At which biaxial strain in the (001) plane does the mean nearest-neighbour distance of TiTaW2Mo4 (P4/mmm) come to 2.729 Å, to within 0.002 Å? This is answered here by LDA calculations using VASP 6.6.1. Calculations are available only at the settings 0, +0.75, +1.5 and +2.25 %.

A first calculation is made at 0 %, with the result 2.707 Å.

The current value being too low, the next setting is taken on the side indicated by the fact that stretching a crystal usually moves its atoms apart. At +1.5 %, 2.726 Å is found.

The result moved toward the target without reaching it. Continuing to +2.25 % gives 2.735 Å.

The results for +1.5 % and +2.25 %, two adjacent settings, bracket the target of 2.729 Å, yet neither lies within the tolerance, so no setting can be given. Of the two, +1.5 % comes closest, with 2.726 Å. The target is reached at about +1.75 % when a straight line is drawn between the two results.